## Finding the biaxial strain in its plane at which Hf4Te4SeS3 (single layer) reaches a chosen mean nearest-neighbour distance

The aim here is to find the biaxial strain in its plane at which the mean nearest-neighbour distance of Hf4Te4SeS3 (single layer) reaches 2.6893 Å, within 0.0020 Å. This is done with calculations using MACE-MPA-0 in MACE 0.3.16. No settings other than -2, -1, 0, +1 and +2 % can be used in the calculations.

The first run, at 0 %, gives 2.6800 Å.

Because stretching a crystal usually moves its atoms apart, and the value at this point is too low, it makes sense to move to +2 %. This run gave 2.6967 Å.

The last two results suggest, using a straight line, that the target lies at about +1.1 %. The run at +1 %, the nearest available setting, gives 2.6882 Å.

The result is within the tolerance, so the search is complete after three runs.